### Which of the crystals of four elements reaches a target volume per atom

Among 11 crystals of four elements, we look for one with a volume per atom of 10.19 Å³, within 0.50 Å³, calculating each candidate separately with r2SCAN+D3(BJ) in the unnamed code.

Already available for all candidates is the mean atomic mass, shown in the table.

\begin{tabular}{lrr}
\hline
candidate & structure & mean atomic mass (u) \\
\hline
Li6Si2SnF18 & P3 & 20.68 \\
TiMoSe2S2 & P3m1 & 60.98 \\
Hf2Sn2SeS7 & P3m1 & 74.82 \\
In3BSb2N2 & Pm & 78.35 \\
Si2GeSn3N8 & Cm & 42.64 \\
Zr2Sn2SeS7 & P3m1 & 60.27 \\
InGaZnO4 & R3m & 44.85 \\
ZnBeTeSe & Pmm2 & 70.24 \\
Al3BSb2N2 & Pm & 45.41 \\
CaCdC2O6 & R-3 & 27.25 \\
Ga3BSb2N2 & Pm & 61.44 \\
\hline
\end{tabular}

Earlier results for crystals of four elements show that those with a higher mean atomic mass mostly have a larger volume per atom. This guides the choice of candidates.

For CaCdC2O6, the first candidate, the calculated volume per atom is 11.75 Å³.

This is too high, so a crystal with a lower mean atomic mass is tried next: Li6Si2SnF18, whose mean atomic mass is 20.68 u. It gives 10.01 Å³.

The result is close enough to 10.19 Å³, so this crystal is the one the search was looking for.